Locating the share of Ni replaced by Pt at which LaNi5 (P6/mmm) attains a given density

To establish the share of Ni replaced by Pt that gives LaNi5 (P6/mmm) a density of 14.05 g/cm³ (tolerance 0.30 g/cm³), a series of SevenNet-l3i5 calculations was performed with SevenNet 0.13.0. Runs are available at 0, 20, 60, 80 and 100 % and at no other settings.

The first calculation, at 0 %, gave 8.40 g/cm³.
An extreme setting was used for the first run, and its value fell short of the target. The remaining candidates therefore all lay to one side of it. Moving to 20 % gave 10.41 g/cm³.
A linear estimate based on the last two runs places the target near 56 %. We therefore calculated at 60 %, the closest available setting, and obtained 13.45 g/cm³.
The last step moved in the right direction but not far enough, so the next calculation was made further on, at 80 %. It gave 14.88 g/cm³.
Although the target of 14.05 g/cm³ is bracketed by the results for 60 % and 80 %, two neighbouring settings, neither lies within the tolerance, so the search stops without a match. The closest result is 13.45 g/cm³, obtained with 60 %. Interpolating linearly, the target would be reached at roughly 68 %.